Strain along [0001] under uniaxial stress as a control on the maximum zone-centre phonon frequency without LO shift of AlSb (wurtzite)

We ask at which strain along [0001] under uniaxial stress the maximum zone-centre phonon frequency without LO shift of AlSb (wurtzite) reaches 313.0 cm⁻¹, within 0.4 cm⁻¹, and answer with PET-OMat-S calculations in UPET 0.3.1. We restrict the search to -2.25, -1.5, -0.75 and 0 %, since these are the only settings at which a run is possible.

The first run, at 0 %, gives 309.4 cm⁻¹. Our first choice is the setting at one end of the range, and the result is too low. Only one side is left to search. We continue with -1.5 %, which gives 315.9 cm⁻¹.

A straight line through the last two runs reaches the target at about -0.83 %. The nearest available setting is -0.75 %, which gives 312.9 cm⁻¹. The result matches 313.0 cm⁻¹ within the tolerance, which ends the search.